The aim of this search is to find which of 11 crystals of space group P3m1 has a volume per atom of 18.76 Å³, within 0.80 Å³. The volume per atom is calculated with PET-OMat-S in UPET 0.3.1 for one candidate at a time. Each candidate's mean atomic mass is known from the outset and is listed below.

| candidate | mean atomic mass (u) |
|---|---|
| GaAl3N4 | 26 |
| Hg8Te3Se4S | 146 |
| FeNiMo | 70 |
| Hg6Te2SeS3 | 136 |
| Cd3TeSeS | 96 |
| Pt7Rh3 | 167 |
| AlBAs2 | 47 |
| TiPbAsN | 86 |
| YAlBN3 | 28 |
| GaCdGeH | 64 |
| MgCdAsCl | 62 |

For crystals of space group P3m1, it is known from earlier results that the mean atomic mass and the volume per atom mostly rise together: those with a higher mean atomic mass tend to have a larger volume per atom. This served as a guide in choosing. For Cd3TeSeS, the first candidate, the volume per atom is 30.65 Å³. Since the result lies above the target, the next candidate should have a lower mean atomic mass. This is YAlBN3, with 28 u, and its calculation gives 11.50 Å³. A linear estimate from the two most recent results places the target near a mean atomic mass of 54 u. Among the crystals left, AlBAs2, with 47 u, is closest and yields 18.71 Å³. This value meets the target within the tolerance, so this crystal is the one being looked for.